Here we search for a formation energy of -0.67 eV/atom, within 0.03 eV/atom, among 10 crystals that contain nickel. Candidates are calculated one at a time with PBE in VASP 6.6.1.

We start from the mean nearest-neighbour distance of each candidate, which earlier calculations provide. The values are collected below.

| candidate | structure | mean nearest-neighbour distance (Å) |
|---|---|---|
| Ni2AgSn | F-43m | 2.698 |
| Ni2Mo | P6_3/mmc | 2.459 |
| FeCo2Ni4Pt | P4mm | 2.508 |
| Co4NiRh | Cm | 2.476 |
| Y2Ni3S2 | R-3m | 2.376 |
| NbNiSi2 | I-4m2 | 2.517 |
| TiNiGe | Pnma | 2.456 |
| MnFeNi2 | I-4m2 | 2.512 |
| In2Ni | I4/mmm | 2.760 |
| Cs6CdNiO2 | P-6m2 | 3.125 |

For crystals that contain nickel, a larger mean nearest-neighbour distance mostly goes with a higher formation energy, according to earlier results. This helps us decide which candidate to try.

First we calculate Cs6CdNiO2 and obtain -0.37 eV/atom. That is too high, so the next candidate should have a smaller mean nearest-neighbour distance: Ni2AgSn, with 2.698 Å. It gives 0.09 eV/atom. With Ni2AgSn, the result moved the wrong way. The rule of thumb does not always hold, so other things besides the mean nearest-neighbour distance matter. The search continues. We need a lower result, which points to a smaller mean nearest-neighbour distance. Y2Ni3S2, with 2.376 Å, gives -0.81 eV/atom. A straight line through the last two results puts the target at a mean nearest-neighbour distance of about 2.426 Å. Of the remaining candidates, TiNiGe (2.456 Å) comes nearest, and it gives -0.67 eV/atom. The result is within the tolerance, and this crystal is the one the search was after.